**Search over pressure for a wanted band gap of CaHfAl2O6 (R32)**

At which pressure does the band gap of CaHfAl2O6 (R32) come to 6.82 eV, within 0.01 eV? Calculations with GLLB-SC, run in GPAW, are used to settle this. Before these calculations, the crystal structures had been relaxed with a different method, r2SCAN. Runs are possible only at the following settings: 0, 2.5, 5, 7.5 and 10 GPa.

The first run, at 0 GPa, gives 6.75 eV. With the starting setting at the edge of what is available and its result below the target, the search can only proceed in one direction. It moves to 2.5 GPa, where the calculation returns 6.79 eV. The linear estimate from the last two runs is about 4.4 GPa. Taking the nearest available setting, 5 GPa, the calculation gives 6.82 eV. With this, the target of 6.82 eV is met within the tolerance, and no further runs are needed.